## Finding the biaxial strain in the (001) plane that gives C (diamond) a chosen phonon-limited electron mobility at 300 K in the strained plane

This section determines the biaxial strain in the (001) plane that brings the phonon-limited electron mobility at 300 K in the strained plane of C (diamond) to 1546 cm²/(V s) within 10 cm²/(V s). The calculations use PBEsol in Quantum ESPRESSO 7.5. For the mobility, the bands were fitted to HSE06 in VASP, and the electron–phonon couplings come from a GGA in Quantum ESPRESSO. We can run the calculation only at -3, -1.5, 0, +1.5 and +3 %.

The first run, at 0 %, gives 1885 cm²/(V s). The value exceeds the target, and one point alone gives no direction. We therefore run at +3 % and find 2850 cm²/(V s). The last two runs, joined by a straight line, point to roughly -1.1 %. We choose -1.5 %, the nearest available setting, and find 1564 cm²/(V s). The previous step moves toward the target but stops short of it. A run further on, at -3 %, returns 1539 cm²/(V s). This lies within the tolerance, and the search ends after four runs. An interpolation between the runs puts the exact value of 1546 cm²/(V s) near -2.58 %.